**Setting the width of the top valence band of PbS (rock salt) through the pressure**

We want to know at which pressure the width of the top valence band of PbS (rock salt) comes to 3.76 eV, give or take 0.02 eV. The calculations were done with PBEsol in the unnamed code. I should say that runs are possible at -2, -1, 0, 0.7 and 1.5 GPa and at nothing in between.

At 0 GPa, the first calculation gave 3.57 eV.

This is below the target, but a single run doesn't show which way to move. A second run at -2 GPa gave 3.30 eV.

Drawing a straight line through the last two results puts the target at roughly 1.41 GPa. The closest setting I could use was 1.5 GPa, and it gave 3.77 eV.

This result is close enough to 3.76 eV, so no further runs are needed. The search took three runs in total.